**Locating a required maximum gap near the Fermi level among gallium-doped crystals**

This search aims to identify, among 12 gallium-doped crystals, one whose maximum gap near the Fermi level equals 0.245 eV within 0.060 eV. The maximum gap near the Fermi level of each candidate is computed individually with GFN1-xTB in tblite 0.8.0.

Earlier calculations provide the distance to the site's neighbours for every candidate. These values are given in the following table.

| candidate | crystal structure | defect | mean distance to neighbours (Å) |
|---|---|---|---|
| SiGe2 | P3m1 | Ga-doped, +4.5% biaxial strain in the (0001) plane, cell of 24 atoms | 2.56 |
| Si2GeC3 | P3m1 | Ga-doped, cell of 24 atoms | 2.10 |
| Si5SnC6 | Cm | Ga-doped, cell of 24 atoms | 2.07 |
| Si3PbC4 | P3m1 | Ga-doped, cell of 32 atoms | 2.07 |
| TiO2 | P4_2/mnm | Ga-doped, +1.2% biaxial strain in the (001) plane, cell of 24 atoms | 2.01 |
| BAs | zinc blende | Ga-doped, cell of 32 atoms | 2.29 |
| Si4GeC5 | P3m1 | Ga-doped, cell of 40 atoms | 2.08 |
| Mo2SeS3 | R3m | Ga-doped, cell of 24 atoms | 2.49 |
| Si5Ge3 | Cm | Ga-doped, cell of 32 atoms | 2.52 |
| B2PN | R3m | Ga-doped, cell of 52 atoms | 1.86 |
| Si7Ge3 | R3m | Ga-doped, cell of 30 atoms | 2.53 |
| Si3SnC4 | P3m1 | Ga-doped, −1.5% biaxial strain in the (0001) plane, cell of 32 atoms | 2.02 |

For gallium-doped crystals, the maximum gap near the Fermi level is mostly smaller where the distance to the site's neighbours is larger, according to earlier results. This relation informs the selection.

The first crystal taken up is Ga-doped Si7Ge3, and its maximum gap near the Fermi level is found to be 0.314 eV.

Because the result lies above the target, the choice falls on a crystal with a larger distance to the site's neighbours, namely Ga-doped SiGe2 (2.56 Å). The calculated value is 0.205 eV.

With this result inside the tolerance, the search identifies this crystal as the one sought.